# Picking a crystal from crystals that contain titanium by its net spin moment per atom

In this example we had 12 crystals that contain titanium and wanted to find one with a net spin moment per atom of 0.196 μB, within 0.010 μB. We calculated the net spin moment per atom with r2SCAN in the unnamed plane-wave code, one candidate at a time.

Before starting, we collected the density of states near the Fermi level of every candidate from earlier calculations, as shown in the following table.

| candidate | structure | DOS within 0.2 eV of the Fermi level (states/eV per atom) |
|---|---|---|
| TiAl2Ni | Heusler | 0.6 |
| TiFe2BiO6 | R3 | 0.5 |
| Ti2CrN3 | Immm | 0.3 |
| Sr2TiRuO6 | P4/mmm | 0.1 |
| TiZn2 | cubic Laves | 0.4 |
| TiV2CN2 | P-6m2 | 0.4 |
| TiAg3 | P6_3/mmc | 0.7 |
| TiTlNi | P-62m | 0.4 |
| Ti2NbPbO6 | P4/mmm | 0.3 |
| Sr2TiMoO6 | I4/m | 0.3 |
| TiAl2Co | Heusler | 0.8 |
| TiCu | CsCl type | 0.5 |

We used a trend seen in earlier results for crystals that contain titanium: those with a higher density of states near the Fermi level mostly had a larger net spin moment per atom. This guided which candidate we picked.

The search started with TiAg3. The calculation gave 0.406 μB. Since the value was too high, the next candidate needed a lower density of states near the Fermi level. We took TiCu (0.5 states/eV per atom), which gave 0.502 μB. The result for TiCu moved away from the target, against the rule of thumb. So the density of states near the Fermi level was not all that mattered. We continued the search. We were above the target. Following the rule of thumb, we tried Sr2TiRuO6, whose density of states near the Fermi level of 0.1 states/eV per atom is lower. The result was 0.201 μB. This crystal met the target of 0.196 μB within the tolerance, so we stopped.